Searching among crystals of four elements for a crystal with a chosen Young's modulus

The aim is to find which of 9 crystals of four elements has a Young's modulus of 32 GPa, within 7 GPa, calculating one candidate at a time with SevenNet-0+D3(BJ) in SevenNet 0.13.0.

Earlier calculations already provide mean nearest-neighbour distance for all candidates, summarised in this table.

| candidate | mean nearest-neighbour distance (Å) |
|---|---|
| SrHf2PbO6 (Imm2) | 2.174 |
| ZrSn2PbO8 (Cmm2) | 2.097 |
| Al4TeSeS2 (P3m1) | 2.428 |
| ZnGa2SiAs4 (I-42m) | 2.406 |
| Mg4ZnCdO6 (P-3m1) | 2.133 |
| MgAlInO4 (Imma) | 1.988 |
| KLaZr2O6 (P4/mmm) | 2.239 |
| SrLi3InTe4 (P-43m) | 2.858 |
| Li2GePbTe4 (I-4) | 2.706 |

For crystals of four elements, earlier results indicate that Young's modulus mostly falls where mean nearest-neighbour distance is larger. The search uses this to pick candidates.

Starting with ZnGa2SiAs4, the calculation gives 59 GPa. Too high. Next is Al4TeSeS2, whose mean nearest-neighbour distance of 2.428 Å is larger, with a result of 31 GPa. The search is complete after two runs, since this crystal meets the target.